InAgSe2 (I-42d): the biaxial strain in the (001) plane required for a prescribed strain normal to the plane

For InAgSe2 (I-42d), we searched for the biaxial strain in the (001) plane yielding a strain normal to the plane of -3.2 % within 0.3 %, with each run calculated at the PBEsol level in the unnamed plane-wave code. Runs can be carried out only at -2, -1, +1 and +2 %, with no intermediate settings.

The search starts at -1 % with a result of 1.5 %. It is known that a crystal that is stretched in a plane usually gets thinner across it. As the value reached so far is too high, the search moves to the side this points to, where +2 % gives -3.0 %. This value is within the tolerance, so the search ends after two runs.